**Finding the biaxial strain in the (100) plane that gives Sn2SeS3 (Cm) a target density**

This section finds the biaxial strain in the (100) plane that gives Sn2SeS3 (Cm) a density of 4.959 g/cm³. The tolerance is 0.010 g/cm³. PBE+D3(BJ) calculations in VASP 6.6.1 are used. Calculations can be done at -1.2, 0, +1.2 and +2.4 % only.

The first run, at 0 %, gives 4.886 g/cm³.

The last result is too low, and stretching a crystal usually lowers its density. The next setting is -1.2 %. It yields 4.957 g/cm³. That is close enough to 4.959 g/cm³. No further runs are needed.